Calculations with SevenNet-l3i5, run in SevenNet 0.13.0, were used to find the biaxial strain in the (010) plane that brings the volume per atom of Na6BrCl5 (Cmmm) to 23.487 Å³, allowing a deviation of 0.020 Å³. Calculations for this entry are available only at -1.5, -1, -0.5 and 0 %.

At 0 %, the starting point, the calculation yields 23.806 Å³. Given that stretching a crystal usually gives it more volume, a result that is too high calls for a move toward -1 %. The run there gives 23.478 Å³. The search ends here, since 23.478 Å³ at -1 % is within the tolerance. It took two runs.